This search looks for the strain along [1-100] under uniaxial stress at which Sc2Ge2Te5 (P-3m1) has a minimum direct gap of 0.732 eV, within 0.009 eV. Each run uses rVV10 in VASP. Runs are available only at 0, +1, +2 and +3 %.

The search starts at +1 %. The result is 0.798 eV. This is above the target. A second run at +3 % is needed to see the trend. It gives 0.670 eV. A straight line through the last two runs reaches the target at about +2.0 %. The nearest available setting is +2 %. It gives 0.737 eV. The target is met at +2 %, with 0.737 eV.